### Pressure as a handle on the change in volume per atom of AlCuO2 (R-3m)

In this exercise, the pressure is varied until the change in volume per atom of AlCuO2 (R-3m) lies within 0.1 % of −1.1 %. The change in volume per atom is calculated with PBEsol in VASP. For this exercise, the available settings are limited to 2, 4, 6 and 8 GPa.

The search begins at 4 GPa, which gives −2.2 %.

The value is too low. One run alone does not tell the direction, so we try 8 GPa next and get −4.1 %.

Taking a straight line through the last two points, the target falls at about 1.7 GPa. Running at the nearest setting, 2 GPa, gives −1.1 %.

That is close enough to −1.1 % to lie within the tolerance, so the search stops after three runs.